We want to find the biaxial strain in the (001) plane at which the density of MnFe2Ni3 (P4/mmm) reaches 8.513 g/cm³, within 0.007 g/cm³. To answer this, we run PBE calculations in VASP. Calculations can be run only at the settings -1, -0.5, 0 and +0.5 %.

Our starting point is 0 %. There the result is 8.416 g/cm³. We know that stretching a crystal usually lowers its density. With the current value too low, this points to −0.5 % as the next setting, and the run there gives 8.463 g/cm³. Fitting a straight line to the last two points, we expect the target at roughly −1.03 %. The closest available choice, −1 %, yields 8.510 g/cm³. That lies close enough to the target of 8.513 g/cm³, and the search is complete after three runs.